**Looking for a crystal with a chosen effective electron mass among crystals that contain gallium**

The question here was which of the 9 crystals that contain gallium reaches an effective electron mass of 0.32 mₑ to within 0.01 mₑ. I used PBEsol+D3(BJ) in GPAW 26.7.0 and calculated the candidates one after the other. For each candidate, the minimum direct gap is known from earlier calculations, as shown in the following table.

\begin{tabular}{lrr}
\hline
candidate & structure & minimum direct gap (eV) \\
\hline
Al2GaAsP2 & P3m1 & 1.679 \\
AlGa2P3 & P3m1 & 1.972 \\
GaAl3N4 & P-4m2 & 3.296 \\
AlGa2As3 & Imm2 & 1.063 \\
Li2Ga2TeSe3 & C2 & 2.063 \\
GaN & wurtzite & 1.840 \\
Li2Ga2TeS3 & C2 & 2.533 \\
Ga2InP3 & P3m1 & 1.057 \\
AlGa2Sb3 & P3m1 & 0.482 \\
\hline
\end{tabular}

Among crystals that contain gallium, a larger minimum direct gap mostly goes with a larger effective electron mass, according to earlier results. This helped me decide which candidate to try.

1. The first candidate I calculated was AlGa2P3, and its effective electron mass came out as 0.35 mₑ.
2. To bring the result down, I went to Al2GaAsP2, which has a smaller minimum direct gap (1.679 eV). Its result was 0.32 mₑ.

I took this crystal as the answer, having made two runs.